**Screening crystals of three elements for elastic constant C12**

The task is to find a crystal with an elastic constant C12 of 220.9 GPa, within 8.0 GPa, among 12 crystals of three elements. The elastic constant C12 of each candidate is computed separately with PET-MAD-S 1.6 in UPET. For each candidate, the mean nearest-neighbour distance from earlier calculations is:

```
candidate                  mean nearest-neighbour distance (Å)
MgSnO3 (cubic perovskite)                               2.1547
CdPbTe2 (R-3m)                                          3.1135
Zn6InBi (R-3m)                                          2.6632
InAuSe2 (P3m1)                                          2.5722
HfWN2 (P-6m2)                                           2.1854
Cs3RbBr4 (Im-3m)                                        3.7124
SrRuN2 (P4/nmm)                                         2.0836
GaInS3 (R-3)                                            2.4375
HgPbBi2 (P3m1)                                          2.9401
Nb6PtRh (P4/mmm)                                        2.7457
Sn3SeS2 (P-3m1)                                         2.9330
MgHg4Se5 (I-4m2)                                        2.6511
```

Among crystals of three elements, a larger mean nearest-neighbour distance mostly goes with a lower elastic constant C12, according to earlier results. The search uses this rule.

A first calculation, for GaInS3, yields an elastic constant C12 of 80.0 GPa. The result is below target, so a smaller mean nearest-neighbour distance is called for. SrRuN2 has 2.0836 Å and comes out at 226.0 GPa. The search therefore ends with this crystal.